Searching crystals of three elements for a target effective hole mass

Among 10 crystals of three elements, the workflow searches for one with an effective hole mass of 1.554 mₑ within 0.020 mₑ. The effective hole mass is obtained from PW91 calculations in Quantum ESPRESSO, one candidate at a time.

Earlier calculations provide the band gap for every candidate, as shown in the following table.

| candidate | band gap (eV) |
|---|---|
| Ga2AsP (P-4m2) | 0.77 |
| BaLiBi (P-6m2) | 0.40 |
| VCu3Se4 (P-43m) | 0.82 |
| Zn3SeS2 (P3m1) | 1.41 |
| ScAlN2 (R-3m) | 0.83 |
| LuNbO4 (P-4m2) | 1.82 |
| MgSnAs2 (I-42d) | 0.37 |
| InBN2 (P3m1) | 0.80 |
| MgSiAs2 (I-42d) | 1.27 |
| NbCu3Se4 (P-43m) | 1.37 |

Previous results for crystals of three elements point to a common trend, in which candidates with a larger band gap mostly have a larger effective hole mass. This trend is used to pick the next candidate.

1. Starting with Ga2AsP, the calculated effective hole mass is 0.118 mₑ.
2. The last result falls short of the target, so LuNbO4 is calculated next, with a larger band gap of 1.82 eV. It gives 1.563 mₑ.

The search is complete after two runs, because this crystal matches the target within the tolerance.